The density of MnNi (CsCl type) is to be brought to 7.59 g/cm³, within 0.03 g/cm³, by adjusting the pressure. Each setting is calculated with PBE using GPAW. Calculations are available only at the following settings: 0, 5, 10 and 15 GPa.

The first setting tried is 5 GPa, and the value there is 7.82 g/cm³.

It is known that pressure raises the density. With the current value too high, the next run therefore uses 0 GPa and returns 7.59 g/cm³.

That is close enough to 7.59 g/cm³, and no further runs are made. In total two runs were needed.